### MnCoGe (P6_3/mmc): solving for the biaxial strain in the (0001) plane that yields a given in-plane stress

At what biaxial strain in the (0001) plane does MnCoGe (P6_3/mmc) reach an in-plane stress of 4.190 GPa, to within 1.000 GPa? To find out, we run PBEsol calculations in VASP at several settings. The settings available for a run are -2, -1, +1 and +2 %, and nothing in between.

To begin, we calculate at +2 %. The result is 8.633 GPa. We know that more stretching needs more tensile stress. With the current value too high, the workflow steps to +1 % and obtains 4.549 GPa. This meets the target within the tolerance. The search took two runs in total.